# Finding the share of K replaced by Cs that gives KBr (CsCl type) a chosen density

At which share of K replaced by Cs does KBr (CsCl type) reach a density of 3.48 g/cm³, within 0.06 g/cm³? We answer this with SevenNet-l3i5 calculations in SevenNet 0.13.0. Any run has to use one of 0, 25, 50, 75 and 100 %.

Starting at 0 %, the calculation yields 2.99 g/cm³. Since the opening run used a limiting setting and its value was too low, only one side is left to try. Running 50 % next gives 3.59 g/cm³. The results at 0 % and 50 % enclose the target, so 25 % comes next and yields 3.29 g/cm³. Neither 25 % nor 50 %, which are neighbours among the available settings, gives a result within the tolerance, although 3.48 g/cm³ lies between the two. Of these, 50 % is closer, with 3.59 g/cm³. A linear estimate places the target near 41 %.

Each of the runs just described is listed below, in the order in which it was made.

| share replaced (%) | density (g/cm³) |
|---|---|
| 0 | 2.99 |
| 50 | 3.59 |
| 25 | 3.29 |